For 13 crystals that contain cobalt, a formation energy of −0.196 eV/atom is sought, within 0.030 eV/atom. One candidate at a time is calculated, using SevenNet-l3i5 in SevenNet. For each candidate, mean nearest-neighbour distance has already been calculated. The results are given in the table.

| candidate | structure | mean nearest-neighbour distance (Å) |
|---|---|---|
| CoW | CsCl type | 2.6043 |
| CoRuSi4 | R-3m | 2.3075 |
| MnCoMo2Ge2 | P3m1 | 2.4917 |
| Co2NiCu3 | P4/mmm | 2.5117 |
| FeCoNi3Pd3 | P-4m2 | 2.5678 |
| CoNiRuGe6 | P3m1 | 2.4490 |
| Al6CoCu2Ag | P3m1 | 2.4526 |
| In2CoSn | P3m1 | 2.7794 |
| Al4Co2NiPt | P4/mmm | 2.4921 |
| Co6NiPd | Pmm2 | 2.4733 |
| CoGe2 | Cmce | 2.4789 |
| CoNiPd2Si4 | Pm | 2.3401 |
| Al2CoNi | P4/mmm | 2.4788 |

Among crystals that contain cobalt, a larger mean nearest-neighbour distance has mostly been found together with a higher formation energy. The choice of candidates is guided by this. First, In2CoSn is calculated. The result is 0.154 eV/atom. The result is too high. A smaller mean nearest-neighbour distance is therefore sought. CoW is chosen (2.6043 Å), and it gives 0.267 eV/atom. Against the rule of thumb, CoW led away from the target. Clearly, the mean nearest-neighbour distance does not decide everything. Further candidates are tried. Since the result is above the target, we pick a crystal with a smaller mean nearest-neighbour distance, namely CoNiRuGe6 (2.4490 Å). It gives −0.189 eV/atom. The crystal sought has therefore been found.